# Locating a chosen maximum zone-centre phonon frequency without LO shift among crystals of space group R3m

Among 11 crystals of space group R3m, we seek one with a maximum zone-centre phonon frequency without LO shift of 684.65 cm⁻¹ within 20.00 cm⁻¹. The calculations use PET-OMat-S as implemented in UPET 0.3.1, one candidate at a time. Known values of the bulk modulus, from earlier calculations, are listed for each candidate in the table.

```
candidate    bulk modulus (GPa)
Si7Ge2Sn                     73
ZnHg4Te3S2                   39
HfCrSiC                     161
V2AlC                       168
Cr2Pt2SnSb                  114
Co2NiPd2                    184
ZrTaNbVC4                   264
Be3Cd2TeS4                   59
Al5Sb2As2P                   60
Ga4InSb3As2                  47
Hf3VWC5                     265
```

Previous results on crystals of space group R3m indicate that the maximum zone-centre phonon frequency without LO shift is mostly higher where the bulk modulus is higher. The search relies on this trend. We start with Co2NiPd2, which gives 270.62 cm⁻¹. Since the value is below the target, we try Hf3VWC5, with a higher bulk modulus of 265 GPa. This gives 681.21 cm⁻¹. This crystal is therefore the one sought, and the search ends.